The question was which pressure gave CoPt3O6 (Cmmm) a shortest interatomic distance of 1.957 Å, within 0.001 Å. It was answered with calculations using PBEsol in the unnamed code. The workflow allowed runs at 0, 1.8, 4.2 and 9 GPa and at no other settings.

The search began at 0 GPa, which gave 1.961 Å. The current value was too high, and pressure usually brings the atoms closer together. Accordingly, 4.2 GPa was chosen as the next setting. Its run gave 1.953 Å. A straight line through the last two runs reached the target at about 2.1 GPa. The nearest setting available was 1.8 GPa, which gave 1.957 Å. This was within the tolerance of the target, and the search ended after three runs.